Which of the crystals that contain phosphorus meets a target effective hole mass

Here we search 10 crystals that contain phosphorus for an effective hole mass of 0.18 mₑ, to within 0.02 mₑ. Each candidate is calculated in turn with PBE, using CP2K. From previous calculations, the band gap of every candidate is known. The table lists them.

| candidate | structure | band gap (eV) |
|---|---|---|
| Al3AsP2 | Cm | 1.9 |
| Al8Sb4As3P | I-4m2 | 0.7 |
| Mg2Zn2Si4P5N3 | P1 | 1.1 |
| Ca3P2O8 | R-3m | 5.4 |
| InBSbP | R3m | 0.5 |
| MgZnSi2P4 | P2_1 | 1.6 |
| Al5AsP4 | R3m | 1.4 |
| CdP2 | Pna2_1 | 1.4 |
| YPS4 | I-4 | 1.7 |
| Al3Ga3As4P2 | P-4m2 | 1.2 |

For crystals that contain phosphorus, earlier data suggest the band gap and the effective hole mass mostly rise together: a larger band gap usually means a larger effective hole mass. This steers the search.

For the first candidate, CdP2, the calculated effective hole mass is 0.55 mₑ.

Above target. Next is InBSbP, chosen for its smaller band gap (0.5 eV), and it gives 0.13 mₑ.

A straight line through the last two results puts the target at a band gap of about 0.6 eV. Of the crystals left, Al8Sb4As3P comes nearest, at 0.7 eV, and gives 0.19 mₑ.

This is the crystal we were looking for, found after three runs.